**Crystals that contain bismuth: screening by mean nearest-neighbour distance**

Search among 14 crystals that contain bismuth for one with a mean nearest-neighbour distance of 2.25 Å, with a tolerance of 0.05 Å. The mean nearest-neighbour distance of each candidate is calculated in turn, with PBE in VASP.

Below, each candidate with its mean atomic mass, which is known beforehand.

```json
[
  {"candidate": "AgBi2", "structure": "R-3m", "mean atomic mass (u)": 175.28},
  {"candidate": "KBiO2", "structure": "C2/c", "mean atomic mass (u)": 70.02},
  {"candidate": "InFe2BiO6", "structure": "R3", "mean atomic mass (u)": 53.15},
  {"candidate": "Ni3Sn3Bi", "structure": "Cm", "mean atomic mass (u)": 105.88},
  {"candidate": "BiSbTe2Se", "structure": "Cm", "mean atomic mass (u)": 132.98},
  {"candidate": "Al3BiAs2O12", "structure": "C2", "mean atomic mass (u)": 35.10},
  {"candidate": "Bi6Sb2AsPCl2O8", "structure": "P1", "mean atomic mass (u)": 90.11},
  {"candidate": "InCu2BiSb2", "structure": "R3m", "mean atomic mass (u)": 115.74},
  {"candidate": "TaBiAs2O10", "structure": "Pm", "mean atomic mass (u)": 49.98},
  {"candidate": "In3Au7Sn2Bi3", "structure": "P3m1", "mean atomic mass (u)": 172.51},
  {"candidate": "InBiF4", "structure": "P2_1", "mean atomic mass (u)": 66.63},
  {"candidate": "CsLaBi", "structure": "I4/mmm", "mean atomic mass (u)": 160.27},
  {"candidate": "LiBiO2", "structure": "R-3m", "mean atomic mass (u)": 61.98},
  {"candidate": "NiBiSO2", "structure": "P4mm", "mean atomic mass (u)": 66.35}
]
```

Within crystals that contain bismuth, earlier results mostly pair a higher mean atomic mass with a larger mean nearest-neighbour distance. The selection follows this.

1. For BiSbTe2Se, the first candidate, the calculated mean nearest-neighbour distance is 2.98 Å.
2. The result lies above the target, so the search moves to a lower mean atomic mass. InBiF4, at 66.63 u, gives 2.28 Å.

Found it. This crystal meets the tolerance after two runs.